At which pressure does PbZrO3 (cubic perovskite) reach a mean nearest-neighbour distance of 2.2179 Å, within 0.0020 Å? This is answered with SCAN calculations in VASP 6.6.1. Only the settings 0, 2, 4, 6 and 8 GPa are available for calculation.

Run 1 is at 6 GPa and gives 2.2252 Å.

The search has so far given a value that is too high. We used the fact that pressure usually brings the atoms closer together to choose the next setting. That setting is 8 GPa. The result is 2.2180 Å.

The deviation from 2.2179 Å is within the tolerance. In total, the search took two runs.